The aim here is to find the biaxial strain in the (001) plane at which the mean nearest-neighbour distance of ZrO2 (I4_1/amd) reaches 2.1003 Å within 0.0020 Å, using SevenNet-0 calculations in SevenNet 0.13.0. Runs are available at -1, 0, +1 and +2 % and at no other settings, which means the setting in question can only be one of these.

A first calculation at +2 % yields 2.1278 Å.
It is known that stretching a crystal usually moves its atoms apart. With the current value too high, this pointed the search toward +1 %, and the run there gave 2.1132 Å.
A linear estimate from the last two results places the target near +0.1 %. The closest setting available is 0 %, where the value is 2.0993 Å.
This lies within the tolerance, so the search ends here after three runs.